We look for a crystal among 13 crystals that contain gallium with a band gap of 1.3 eV. A deviation of up to 0.2 eV is accepted. Each candidate is calculated separately with CP2K 2026.2 at the PBE+D3(BJ) level. Before these calculations, all structures had been relaxed with PBEsol.

We list the mean atomic mass of each candidate, which is already known.

| candidate | mean atomic mass (u) |
|---|---|
| Al2GaInO6 (Cm) | 33 |
| GaIn2As3 (P3m1) | 87 |
| Mg6GaSb (Pmm2) | 42 |
| AlGaInN3 (P3m1) | 42 |
| GaAgSeS (P-4) | 72 |
| GaInN2 (R-3m) | 53 |
| Al3Ga3Sb2P4 (Cm) | 55 |
| GaF3 (ReO3 type) | 32 |
| Ga3BP4 (P-43m) | 43 |
| SrGa4 (I4/mmm) | 73 |
| GaN (zinc blende) | 42 |
| AlGa3F12 (Im-3m) | 29 |
| AlGa2As2P (Pm) | 58 |

For crystals that contain gallium, earlier results link mean atomic mass and band gap. As the mean atomic mass rises, the band gap usually falls. The choice follows that link. We start with Al3Ga3Sb2P4. The result is 0.8 eV. Too low. We move to a lower mean atomic mass and try GaInN2 (53 u). The result is 0.5 eV. Against expectation, GaInN2 lands further from the target. Other factors besides the mean atomic mass play a role. Since the value is too low, we look for a lower mean atomic mass. Ga3BP4 has 43 u. It gives 1.2 eV. This crystal matches the target within the tolerance. The search is done.